## The phonon-limited resistivity at 300 K across crystals of space group Cmcm and the search for a target value

The task is to find, among 8 crystals of space group Cmcm, a crystal whose phonon-limited resistivity at 300 K is 18.38 μΩ cm, within 0.70 μΩ cm. Each candidate is calculated in turn with r2SCAN as implemented in the unnamed plane-wave code. The table below lists the Drude plasma energy of the candidates, as obtained in earlier calculations.

```
candidate  Drude plasma energy (eV)
MoB                             6.9
TaB                             5.2
Ir2W                            4.4
Ni2W                            3.3
CaSi                            2.7
Cu2Pt                           5.7
AlCu2                           7.8
Ag2Au                           8.0
```

For crystals of space group Cmcm, earlier results indicate that the phonon-limited resistivity at 300 K is mostly lower when the Drude plasma energy is higher. The search makes use of this.

1. The search begins with MoB. Its phonon-limited resistivity at 300 K is 12.80 μΩ cm.
2. This is too low, so a crystal with a lower Drude plasma energy comes next: Cu2Pt, whose Drude plasma energy is 5.7 eV. It gives 3.37 μΩ cm.
3. The result for Cu2Pt moved away from the target, against the rule of thumb, so the Drude plasma energy is not all that counts. The search continues. With the result below the target, we continue with Ni2W, whose Drude plasma energy is lower at 3.3 eV. It gives 18.08 μΩ cm.

This value agrees with the target of 18.38 μΩ cm within the tolerance, so this crystal is the one looked for.